Which of 12 crystals of two elements has a product of resistivity and mean free path of 31.574 ×10⁻¹⁶ Ω m², within 0.300 ×10⁻¹⁶ Ω m²? We answer this by calculating the product of resistivity and mean free path of one candidate after another with r2SCAN in the unnamed code. The following table lists the volume per atom of the candidates, taken from earlier calculations.

```
candidate    structure  volume per atom (Å³)
Al2Ir           P4/mmm                 16.93
AuPt            P4/mmm                 16.32
Ta2W3             R-3m                 16.62
LiPd           WC type                 13.72
NbS          NiAs type                 15.61
CuPt3             Cmmm                 14.46
SrPd2      cubic Laves                 20.20
Ti3Pd2          I4/mmm                 16.05
VMo2            I4/mmm                 14.76
Cu2Rh             Immm                 12.38
PdSn         NiAs type                 20.12
TiAl3             Pmmm                 16.02
```

Among crystals of two elements, a larger volume per atom mostly goes with a larger product of resistivity and mean free path, according to earlier results. The search uses this trend.

1. As the first candidate, Al2Ir has a product of resistivity and mean free path of 11.987 ×10⁻¹⁶ Ω m².
2. This is below the target, so a crystal with a larger volume per atom is next: SrPd2, with 20.20 Å³. It gives 31.425 ×10⁻¹⁶ Ω m².

It is the crystal that was looked for, and the search ends here.